## Selecting one of the crystals that contain aluminium by its shear modulus

Among 10 crystals that contain aluminium, I searched for one whose shear modulus equals 86.71 GPa to within 2.00 GPa, using PET-OMat-S calculations in UPET, one candidate at a time.

Each candidate's formation energy was already available from earlier calculations. I list them here.

| candidate | structure | formation energy (eV/atom) |
|---|---|---|
| Al3BAsP3 | Pmm2 | −0.3367 |
| Ta2AlIr | Pmmm | −0.4531 |
| AlGa5Sb6 | Pm | −0.1416 |
| Al2InSbAs2 | Imm2 | −0.2791 |
| GaAlAs2 | Pmn2_1 | −0.4017 |
| Al2Ga4As3P3 | Cm | −0.4249 |
| Al2Ga3InN6 | Cm | −0.7026 |
| Ti2AlPt2P | R3m | −0.8759 |
| Al3InSb3As | Cm | −0.1800 |
| Al4GaAs5 | Imm2 | −0.4503 |

For crystals that contain aluminium, earlier calculations show that the shear modulus mostly falls as the formation energy rises: a higher formation energy usually comes with a lower shear modulus. This guided my choice.

For the first candidate, GaAlAs2, the calculation gives 39.46 GPa. Because this is too low, I picked Al2Ga3InN6 next, with a lower formation energy (−0.7026 eV/atom). The calculation yields 100.91 GPa. To bring the result down, I turned to Ta2AlIr, which has a higher formation energy of −0.4531 eV/atom. Its result is 85.39 GPa. That is within the tolerance of the target, and I stopped the search at this crystal.